Which of 13 crystals that contain copper has a volume per atom of 16.755 Å³, within 0.700 Å³? To find out, we calculate the volume per atom with SevenNet-0 in SevenNet for one candidate after another. The mean atomic mass of each candidate is already known and is listed below.

| candidate | structure | mean atomic mass (u) |
|---|---|---|
| Li3Co2CuO6 | C2/m | 24.9 |
| CuPF4 | R-3m | 28.4 |
| InNiCuSb | P2_1 | 89.7 |
| MgCuO2 | Pmn2_1 | 30.0 |
| GaCuO2 | R-3m | 41.3 |
| SrCaCu2Bi4 | P4mm | 136.3 |
| Cu3AuSn4 | P2/m | 107.8 |
| Cu2Ag3PdSn2 | Pm | 99.3 |
| Zn2CuO3 | P6_3mc | 40.4 |
| AlCu3 | P-3m1 | 54.4 |
| In2NiCu2Ag | P-6m2 | 87.2 |
| NiCuSn2 | Pnnm | 89.9 |
| LaCuTe2 | R-3m | 114.4 |

For crystals that contain copper, earlier results suggest that a higher mean atomic mass usually comes with a larger volume per atom, and the search follows this.

First we calculate NiCuSn2, which gives 18.366 Å³. The value is too high, which points to a lower mean atomic mass. The next choice, In2NiCu2Ag at 87.2 u, yields 16.156 Å³. The search therefore ends with this crystal.